The question was which of 13 crystals of space group Amm2 would give a minimum direct gap of 1.61 eV, with a tolerance of 0.10 eV. Candidates were calculated one after the other with rev-vdW-DF2 in Quantum ESPRESSO 7.5.

The table below gives the formation energy for each candidate, taken from calculations made earlier.

\begin{tabular}{lr}
\hline
candidate & formation energy (eV/atom) \\
\hline
InAgBrCl & -0.674 \\
B2PN & -0.285 \\
AlB7N8 & -1.163 \\
Sn6SeS5 & -0.570 \\
BSbN2 & -0.273 \\
ScB7N8 & -1.022 \\
HgAsI2N & 0.207 \\
ScNbF8 & -3.444 \\
InBAsN & -0.077 \\
SnPbTeS & -0.369 \\
HgSbI2N & 0.284 \\
SnPbSeS & -0.525 \\
NbInF8 & -2.860 \\
\hline
\end{tabular}

Earlier results for crystals of space group Amm2 showed that those with a higher formation energy mostly had a smaller minimum direct gap, and this guided the choice of candidates.

The search began with ScNbF8. Its minimum direct gap was calculated as 4.11 eV.

The result was above the target, and we moved to a higher formation energy with AlB7N8 (−1.163 eV/atom), which gave 2.98 eV.

With the result too high, we chose InBAsN, whose formation energy of −0.077 eV/atom was higher. Its calculation gave 0.75 eV.

Drawing a straight line through the last two results gave a formation energy of about −0.496 eV/atom for the target. We chose SnPbSeS, whose formation energy of −0.525 eV/atom was nearest among those left, and obtained 0.68 eV.

SnPbSeS did not follow the rule of thumb, and its result ended further from the target. The formation energy therefore did not fully decide the outcome, and we carried on. With the result too low, we chose ScB7N8, whose formation energy of −1.022 eV/atom was lower. Its calculation gave 1.67 eV.

That result matched 1.61 eV within the tolerance, so the search stopped after five runs.